We are given 10 crystals of four elements. We look for one whose band gap equals 0.599 eV to within 0.090 eV. Each candidate is calculated separately with r2SCAN in GPAW 26.7.0. The crystal structures were relaxed beforehand with PBEsol. For all candidates, the mean atomic mass is known in advance. The values are as follows.

```
candidate,mean atomic mass (u)
Al4GaHgSe8 (F-43m),72.1
Ga2In2AsP3 (Pmm2),67.1
InCuAgSn (Pm),101.2
Cs2YAgBr6 (P4/mmm),94.2
ScAlInN3 (P3m1),38.1
K2TaAsO6 (Fm-3m),43.0
Mg4CdHgAs4 (Pm),71.0
MnCu2SnSe4 (I-42m),77.1
HfTiCuBi3 (Pmm2),152.8
Mg3Zn2CdSe6 (P3m1),65.8
```

Earlier results for crystals of four elements show a trend. Those with a higher mean atomic mass mostly have a smaller band gap. We use this to guide the choice.

We start with Al4GaHgSe8. The calculation gives 0.000 eV.

The result falls short of the target. The next candidate should have a lower mean atomic mass. We take K2TaAsO6, whose mean atomic mass is 43.0 u, and obtain 2.431 eV.

We draw a straight line through the last two results. It reaches the target near a mean atomic mass of 64.9 u. The closest candidate left is Mg3Zn2CdSe6 (65.8 u), which gives 1.882 eV.

That value is too high. A higher mean atomic mass should help, so we try Mg4CdHgAs4 (71.0 u). The result is 0.542 eV.

That is close enough to 0.599 eV. This crystal is our answer.